Which thickness of a film with (11-20) faces brings the mean nearest-neighbour distance of TiTaC (P3m1) to 2.067 Å? We accept anything within 0.002 Å. To find out, we run PET-OMat-S in UPET 0.3.1. The catch is that runs exist for 6.1, 7.6, 9.2 and 10.7 Å and for nothing in between.

We start at 9.2 Å. The result is 2.094 Å. We are above the target. To learn which way to move, we run at 10.7 Å. The result is 2.102 Å. We moved away from the target. Turning around, we run at 7.6 Å and get 2.081 Å. The value improved but has not reached the target. So we continue to 6.1 Å, which gives 2.068 Å. This is close enough to 2.067 Å. We are done, after four runs.

This table puts every run from the text in one place. It keeps the order in which they ran.

```
thickness (Å)  mean nearest-neighbour distance (Å)
9.2                                          2.094
10.7                                         2.102
7.6                                          2.081
6.1                                          2.068
```